**Adjustment of biaxial strain in the (001) plane to reach a specified density for K2FeCoSe4 (C2)**

For K2FeCoSe4 (C2), the biaxial strain in the (001) plane yielding a density of 3.92 g/cm³ to within 0.01 g/cm³ is sought. PBE calculations with VASP are used for this purpose. The accessible settings were limited to -2.4, -1.2, 0, +1.2 and +2.4 %, and no intermediate values were considered.

The first run, at 0 %, gives 3.85 g/cm³. Because stretching a crystal usually lowers its density and the current value was too low, -2.4 % was chosen for the next run, giving 4.00 g/cm³. A linear estimate from the last two runs places the target near -1.1 %, so the closest available setting, -1.2 %, is used next and yields 3.92 g/cm³. The result falls within the tolerance, and the search was terminated at this point.